Using GPAW with LDA, we search for the pressure at which the band gap of LaSc2BiO6 (P3m1) comes to 1.885 eV within 0.010 eV. Before these calculations, all structures were relaxed with PBE. Runs can be carried out at 0, 2.5, 5 and 7.5 GPa but not in between or beyond these settings.

The search begins at 0 GPa, with a result of 1.678 eV. Next came 5 GPa, which gave 1.886 eV. It was chosen because the first run, made at the outermost setting, had produced a value that was too low, leaving only the settings on one side.

Since this lies within the tolerance, no further runs are needed. Between the runs, an interpolation suggests that 1.885 eV is reached exactly at about 4.98 GPa.